## Selecting one of the crystals that contain oxygen by density

The aim is to find which of 12 crystals that contain oxygen has a density of 6.836 g/cm³, to within 0.100 g/cm³. The density is calculated for one candidate at a time with SCAN in VASP 6.6.1. The mean atomic mass is already known for every candidate and is listed below.

```
candidate	structure	mean atomic mass (u)
SrCaSn2O6	P4/mmm	46.11
SiO2	rutile	20.03
MgTaO3	cubic perovskite	50.65
La2LuYO6	P3m1	63.77
BeSO4	I-4	17.51
Sr2TiRuO6	I4/m	42.02
LaLuY2O6	Pm	58.77
SiO2	I4_1/amd	20.03
Li2SbAsO6	R-3	30.66
Si2SnPbO8	Cmmm	42.51
LuTaO4	P2_1	69.99
Li2Mg2Pb2O5	P-3m1	50.63
```

Previous results show a tendency, within crystals that contain oxygen, for a higher mean atomic mass to go with a higher density. This informs the order in which candidates are examined.

The first candidate is SrCaSn2O6, whose density comes out at 5.819 g/cm³.

The value falls short of the target, so the next candidate should have a higher mean atomic mass. MgTaO3, at 50.65 u, gives 6.768 g/cm³.

This meets the target of 6.836 g/cm³ to within tolerance, and the search among the crystals ends.